Calculations with PBEsol in Quantum ESPRESSO are used to find the biaxial strain in the (001) plane at which NaBr (rock salt) has a band gap of 4.202 eV, within 0.007 eV. Runs are possible only at the following settings: -3.6, -2.4, -1.2 and 0 %.

The first run, at 0 %, gives 4.054 eV. -2.4 % was chosen next and gave 4.149 eV. It was selected because the first run, made at an extreme setting, gave a value that was too low, which leaves only the settings on one side. A straight-line estimate through the last two points gives about -3.7 %. The nearest available setting is -3.6 %, and it yields 4.203 eV. The target of 4.202 eV is thereby met within the tolerance. No further runs are needed.